We look for the strain along [0001] under uniaxial stress that brings the density of Mg2TiSiO6 (R3) to 3.904 g/cm³, within 0.004 g/cm³, using LDA calculations in CP2K 2026.2. The accessible settings are limited to 0, +1, +2 and +3 %.

Starting at 0 %, the result is 3.932 g/cm³. The result so far is too high. As stretching a crystal usually lowers its density, the search moves to +2 %, which yields 3.878 g/cm³. Drawing a straight line through the last two results puts the target near +1.0 %. The run at +1 %, the nearest setting, gives 3.904 g/cm³. This matches the target of 3.904 g/cm³ within the tolerance, so the search ends after three runs.